Selecting from crystals that contain arsenic by density

Calculations with PBE in SIESTA 5.4.2, one candidate at a time, are to find which of 9 crystals that contain arsenic has a density of 3.12 g/cm³ within 0.10 g/cm³.

Each candidate's mean atomic mass, known beforehand, is given below.

| candidate | structure | mean atomic mass (u) |
|---|---|---|
| Al2Ga6Sb2AsP5 | Pm | 59 |
| LaAs | rock salt | 107 |
| Pd3AsP | Pmm2 | 85 |
| NaLiAs2F12 | R-3m | 25 |
| Sr2LaTaAs4 | C2/m | 99 |
| Ca2AsBr | P3m1 | 59 |
| Al3As2P | Imm2 | 44 |
| Al2SbAs | P-4m2 | 63 |
| In5Sb4As | Imm2 | 114 |

In crystals that contain arsenic, as earlier results show, the density mostly rises with the mean atomic mass, being higher where the mean atomic mass is higher, and the choice follows this.

Starting with LaAs, the result is 5.93 g/cm³. Since the result is too high, Ca2AsBr is taken next, with its lower mean atomic mass of 59 u. It gives 3.07 g/cm³. This is the crystal in question, and no further candidates need be examined.